Using GPAW with PBEsol, we search for the strain along [100] under uniaxial stress that brings the band gap of NaLuC4 (Cm) to 1.94 eV within 0.02 eV. The accessible settings are restricted to -2, -1, 0, +1 and +2 %.

The first run, at 0 %, gives 2.10 eV.

With the result above the target and only one point available, a run at +2 % tests the direction. It returns 2.24 eV.

A straight line through the last two runs reaches the target at about -2.3 %. The nearest available setting, -2 %, gives 1.94 eV.

The result is close enough to the target of 1.94 eV, so no further runs are needed.